**A search through crystals of space group Pmn2_1 that contain sulfur for a given formation energy**

The task is to find a crystal among 8 crystals of space group Pmn2_1 that contain sulfur whose formation energy is -0.551 eV/atom. A deviation of 0.020 eV/atom is allowed. We calculate one candidate after another with MACE-MPA-0+D3(BJ) in MACE. Earlier calculations give the volume per atom of every candidate. These values are listed below.

| candidate | volume per atom (Å³) |
|---|---|
| In2SeS | 24.7 |
| WMoTeS3 | 19.7 |
| LiGaS2 | 19.7 |
| Mo2SeS3 | 18.3 |
| GaInTeS | 25.2 |
| Bi2S2ICl | 28.5 |
| AlGaS3 | 22.6 |
| Sb2SeSI2 | 30.9 |

We know something about crystals of space group Pmn2_1 that contain sulfur from earlier results. Their volume per atom and formation energy mostly rise together. So a candidate with a larger volume per atom likely has a higher formation energy.

1. The first candidate is LiGaS2. Its formation energy comes out as -1.045 eV/atom.
2. The last result is too low. We therefore try Sb2SeSI2, whose volume per atom of 30.9 Å³ is larger. This gives -0.533 eV/atom.

The value agrees with -0.551 eV/atom within the tolerance. So this crystal is the one we wanted.